**Maximum zone-centre phonon frequency without LO shift of InP (wurtzite) as a function of strain along [0001] under uniaxial stress**

The target is a maximum zone-centre phonon frequency without LO shift of 302 cm⁻¹ ± 1 cm⁻¹ for InP (wurtzite). The required strain along [0001] under uniaxial stress is found from revPBE runs in SIESTA 5.4.2. Calculations are available only at 0, +1.5, +3 and +4.5 %.

A first calculation at 0 % yields 308 cm⁻¹. The first run, at an extreme setting, gave a value too high, so only settings on one side remain. +3 % is next and gives 293 cm⁻¹. From a straight line through the last two points, the target lies near +1.2 %. The run at +1.5 %, closest to it, yields 302 cm⁻¹. The result lies within tolerance, so the search stops after three runs.